For Si7GeC8 (P3m1), the strain along [0001] under uniaxial stress giving a band gap of 1.945 eV, with a tolerance of 0.004 eV, was searched for. The calculations were carried out at the PBE level using VASP 6.6.1. The accessible settings are restricted to -2.25, -1.5, -0.75 and 0 %, and no runs are possible at any other value.

At 0 %, a value of 1.859 eV was obtained in the first run.

A value below the target was obtained in the first run, which used a setting at one end of the range. The search is therefore continued on the one remaining side, with -0.75 %. The result is 1.901 eV.

Drawing a straight line through the last two points yields about -1.54 % for the target. The next run was therefore performed at -1.5 %, giving 1.931 eV.

The direction of the last step was correct, but a larger change was required. At -2.25 %, 1.947 eV was obtained.

This lies within the tolerance, and the search is ended.

The setting at which exactly 1.945 eV would be obtained is estimated by interpolation at about -2.156 %.